# Finding a target density among crystals that contain tellurium

The search covers 12 crystals that contain tellurium and looks for a density of 5.37 g/cm³ ± 0.10 g/cm³. Each candidate gets its own r2SCAN+D3(BJ)-ATM calculation in the unnamed code.

The mean atomic mass of every candidate is already known:

| candidate | structure | mean atomic mass (u) |
|---|---|---|
| Zn8Te2Se3S3 | P3m1 | 69.5 |
| Zn4TeSe3 | P3m1 | 78.3 |
| Mg3Zn5Te8 | Cm | 88.8 |
| Ga2TeSe | R3m | 86.5 |
| CdMoTeO6 | P-42_1m | 48.0 |
| TeH3C4 | P2_1/c | 22.3 |
| Mg3ZnTe4 | P-43m | 81.1 |
| Zn2Hg2Te3S | Pmm2 | 118.3 |
| ZnTe | zinc blende | 96.5 |
| NaAlTe2 | Amm2 | 76.3 |
| Te2H16C11 | P-1 | 13.9 |
| GaTe | P6_3/mmc | 98.7 |

In crystals that contain tellurium, a higher mean atomic mass usually comes with a higher density, according to earlier results. The search relies on this.

1. The search begins with Ga2TeSe, whose density is 5.19 g/cm³.
2. That is too low, so the next candidate has a higher mean atomic mass: Mg3Zn5Te8, at 88.8 u. It gives 4.90 g/cm³.
3. The result for Mg3Zn5Te8 breaks the expected trend and moves away from the target, so more than the mean atomic mass counts. Since the value is too low, we choose GaTe, whose mean atomic mass is higher at 98.7 u. Its result is 5.34 g/cm³.

That is within the tolerance, so this crystal is the one sought. The search stops here.